## Which crystal to pick among crystals that contain tin for a target band gap

Using HSE03 in VASP, the band gap was calculated for one candidate at a time, to find which of 14 crystals that contain tin reaches 1.044 eV, within 0.100 eV. The crystal structures were relaxed beforehand with PBEsol, a different method from the one used for the values here. The candidates are listed below together with their mean atomic mass, which was already available.

```
candidate	structure	mean atomic mass (u)
Mg2HfSnO6	R3	44.18
Si2Sn	I-4m2	58.29
TiSnPb2O6	P4/mmm	67.70
HfCd2SnO6	R3	61.80
Sn3As2	Pn-3m	101.19
Cs2SnPbBr6	P4/mmm	107.12
CdSnPbCl6	P312	72.34
CdSn3Te3Se	Pmmm	116.29
Cs2SnPbIBr5	Pmmm	111.81
Rb2SnCl6	Fm-3m	55.82
SiGeSn2O8	Immm	38.84
Sr2CaGa3Sn3H3	R3	65.30
GeSnTe2	Pm	111.63
Cs2SnPbI6	P4/mmm	135.31
```

Earlier results for crystals that contain tin show that those with a higher mean atomic mass mostly have a smaller band gap. This guides the choice of the next candidate.

The search begins with GeSnTe2, which gives 0.232 eV. Too low, so we looked for a lower mean atomic mass. The choice is Cs2SnPbBr6, whose mean atomic mass is 107.12 u, and the result is 1.072 eV. That settles it. This crystal is the one looked for, after two runs in total.